**Looking for the biaxial strain in the (001) plane that gives Na4SeS (P4/mmm) the wanted strain normal to the plane**

We want the strain normal to the plane of Na4SeS (P4/mmm) at −0.7 %, within 0.1 %, and need the biaxial strain in the (001) plane that gets us there. Method: r2SCAN+D3(BJ), program: GPAW 26.7.0. The available settings are limited to -2, -1, +1 and +2 %, and the answer must be sought among these.

We started at +2 % and got −1.3 %. −1 % is the next setting to try, since the current value is too low and a crystal that is stretched in a plane usually gets thinner across it. It comes out at 0.7 %. Drawing a straight line through the last two points puts the target near +1.1 %. So next is +1 %: −0.7 %. Good enough. At +1 % the result is −0.7 %, so we stop here after three runs.